The task is to find the biaxial strain in its plane at which ZrS2 (single layer) has a maximum zone-centre phonon frequency without LO shift of 335.19 cm⁻¹, to within 1.00 cm⁻¹. Each run uses PBEsol in VASP 6.6.1. Runs can only be done at -1, 0, +1 and +2 %. Nothing in between is available.

The first run, at 0 %, gives 342.48 cm⁻¹.

This is too high, and a single run does not show which way to go. A second run at +1 % gives 334.89 cm⁻¹. This meets the tolerance, which ends the search after two runs.